The target was an in-plane stress of -9.2 GPa for FeCo2NiB2 (Cm), within 0.8 GPa, reached by varying the biaxial strain in the (010) plane. The calculations used PBEsol in VASP 6.6.1. Runs were possible only at -2, -1, +1 and +2 %.

A first calculation at +2 % returned 7.2 GPa. The last value came out too high. As more stretching needs more tensile stress, the appropriate side was clear, and -1 % produced -4.4 GPa.

A straight line through the two latest runs gave about -2.2 % for the target, so the next run was at -2 %, the closest available. It gave -9.2 GPa. The run at -2 % gave -9.2 GPa, which met the target of -9.2 GPa. In total, three runs were made.